Biaxial strain in its plane as a control on the band gap of SiGe5P6 (single layer)

For SiGe5P6 (single layer), the goal is a band gap of 1.13 eV within 0.02 eV, and the biaxial strain in its plane that gives it is sought through PBEsol calculations in VASP 6.6.1. Runs are possible at 0, +1.2, +2.4 and +4.8 % only, so the answer has to be one of these settings.

The search begins at 0 %, with a result of 1.60 eV.

With the first setting already at the limit of the range and its result too high, every remaining candidate lies on one side. Next in line is +2.4 %, with a result of 1.42 eV.

Moving in the right direction but falling short, the search continues at +4.8 %, which gives 1.12 eV.

Here the target of 1.13 eV is met within the tolerance, after three runs in total.

Below, the runs are collected in the order in which they were performed.

| strain (%) | band gap (eV) |
|---|---|
| 0 | 1.60 |
| 2.4 | 1.42 |
| 4.8 | 1.12 |